This entry searches 8 crystals of space group Imm2 that contain oxygen for an effective electron mass of 0.37 mₑ, within 0.03 mₑ. Each candidate is calculated in turn with PBEsol in VASP. The table lists the band gap of each candidate, taken from earlier calculations.

```
candidate   band gap (eV)
AlInCu2O4           0.991
Mg2GeH2O5           3.677
MgHfAl2O6           3.928
SrHfAl2O6           4.010
HfSi2SnO8           2.852
AgAu3Bi4O8          0.973
Zn6CdO7             0.339
CaHfAl2O6           4.145
```

The choice is guided by earlier results for crystals of space group Imm2 that contain oxygen. In these, a larger band gap mostly comes with a larger effective electron mass. First candidate: AlInCu2O4, with an effective electron mass of 0.54 mₑ. This is too high. A crystal with a smaller band gap is next: Zn6CdO7, with 0.339 eV. It gives 0.08 mₑ. A straight line through the last two results puts the target at a band gap of about 0.750 eV. Of the candidates left, AgAu3Bi4O8 comes nearest, with 0.973 eV. It gives 0.33 mₑ. This search ends with no crystal found. It used three runs. The wanted band gap is expected between 0.973 eV and 0.991 eV, based on the results and the search rule. The candidates not yet computed all fall outside that range. The best result is 0.33 mₑ, obtained for AgAu3Bi4O8.